Tuning the density of SrMg2Ag (P4/mmm) by share of Mg replaced by In

The aim was to find the share of Mg replaced by In that brings the density of SrMg2Ag (P4/mmm) to 4.82 g/cm³, within 0.20 g/cm³. I calculated it with PBEsol in the unnamed plane-wave code. I can only run the calculation at the following settings: 0, 25, 50, 75 and 100 %.

I started at 50 %, which gives 5.64 g/cm³. The value is too high. With a single run the direction is not yet clear, so I tried 100 % next, which gives 7.17 g/cm³. A straight line through the two latest runs points to about 23 %. The nearest available setting is 25 %, where I obtained 4.81 g/cm³. That result lies close enough to the target of 4.82 g/cm³, and the search stops after three runs.